For GaP (zinc blende), we looked for the thickness of a film with (110) faces at which the band gap was 1.117 eV, give or take 0.040 eV. We ran PBEsol in VASP 6.6.1 at one setting after another. We restricted ourselves to 3.8, 7.7, 11.5 and 15.4 Å, because no calculations could be carried out at any other setting.

Our first run was at 11.5 Å. It gave 1.025 eV.

We were below the target and did not yet know the direction, so we tested 3.8 Å. The result was 1.760 eV.

The target lay between the results at 3.8 Å and 11.5 Å, so we tried 7.7 Å, which lies between them. It gave 1.116 eV.

This was within the tolerance, so the search stopped here.